I ask which of 10 crystals that contain manganese has a formation energy of -1.6882 eV/atom, within 0.0600 eV/atom, and calculate the formation energy for one candidate at a time with PBEsol in CP2K. For every candidate I already have the mean atomic mass, as the following table shows.

```
candidate,mean atomic mass (u)
TaMn2 (P6_3/mmc),96.9
MnPtSiGe (P2_1),87.7
MnInBr3 (R3m),81.9
SrMnSeO6 (P312),35.3
Mn2SiB (Pmn2_1),37.2
MnCoN2 (R3m),35.5
Mn2PtRuP2 (Pmn2_1),78.0
SrMn7O12 (Im-3),33.2
Mn3O4 (Fd-3m),32.7
Mn3GaN (Pm-3m),49.7
```

Earlier results for crystals that contain manganese show that those with a higher mean atomic mass mostly have a higher formation energy, and I use this to guide the choice.

A first calculation, for SrMn7O12, gives a formation energy of -1.9735 eV/atom. To bring the value up I take Mn3GaN, whose mean atomic mass of 49.7 u is higher. It yields -0.4279 eV/atom. On a straight line through the last two results the target lies at a mean atomic mass of about 36.2 u, so I go to MnCoN2, which comes nearest among the rest at 35.5 u. It yields -0.3382 eV/atom. This goes against the rule: MnCoN2 lies further from the target than before. So mean atomic mass alone does not settle the matter, and I continue. To bring the value down I take SrMnSeO6, whose mean atomic mass of 35.3 u is lower. It yields -1.6617 eV/atom. The search is complete after four runs, since this is the crystal sought.